# Mean nearest-neighbour distance of Ti6GaPb (P-6m2) as a function of pressure

The question is at which pressure the mean nearest-neighbour distance of Ti6GaPb (P-6m2) reaches 2.8833 Å, within 0.0030 Å. We answer it with PBE calculations in the unnamed code. For this question, the choice is limited to 0, 2, 4 and 8 GPa, since those are the only settings at which runs are possible.

We start at 4 GPa. This gives 2.8580 Å. The current value is too low, and pressure usually brings the atoms closer together. This points to 2 GPa as the next setting. The run gives 2.8736 Å. A straight line through the last two runs reaches the target at about 0.8 GPa. The nearest available setting is 0 GPa, which gives 2.8904 Å. Between the neighbouring settings 0 GPa and 2 GPa the result passes through the target of 2.8833 Å, but neither setting lands inside the tolerance. The best available is 0 GPa, giving 2.8904 Å. A straight-line estimate places the crossing near 0.8 GPa.